I want to find the strain along [111] under uniaxial stress at which MgSe (rock salt) has a band gap of 1.41 eV, within 0.02 eV. For this, I run PBEsol calculations in FLEUR. The geometries had been relaxed with r2SCAN before I ran these calculations. The set of settings I can compute is fixed to -4.5, -3, -1.5 and 0 %, and no other setting can be checked.

Run 1 is at 0 %. It gives 1.76 eV. I began at the extreme setting of the range. That result was above the target, which leaves only the settings on one side. With -1.5 % I get 1.65 eV.

Drawing a straight line through the last two runs puts the target at roughly -4.8 %. I take -4.5 %, the nearest available, and get 1.41 eV. This is within the tolerance, so I stop here.

The following table records each of the runs above, in the order in which they were made.

| strain (%) | band gap (eV) |
|---|---|
| 0 | 1.76 |
| -1.5 | 1.65 |
| -4.5 | 1.41 |